**Which biaxial strain in the (0001) plane gives HfSnTe2S2 (P3m1) the wanted mean nearest-neighbour distance**

This entry records a search over biaxial strain in the (0001) plane for HfSnTe2S2 (P3m1). The target is a mean nearest-neighbour distance of 2.683 Å, within 0.001 Å, and each run is a PBE+D3(BJ) calculation in VASP. The available runs cover -1, -0.5, 0, +0.5 and +1 % and nothing in between.

I start at 0 % and get 2.690 Å. With the value too high, I used what is known from physics: stretching a crystal usually moves its atoms apart. That pointed me to -1 %, and the run gave 2.683 Å. That is close enough, so no further runs were needed.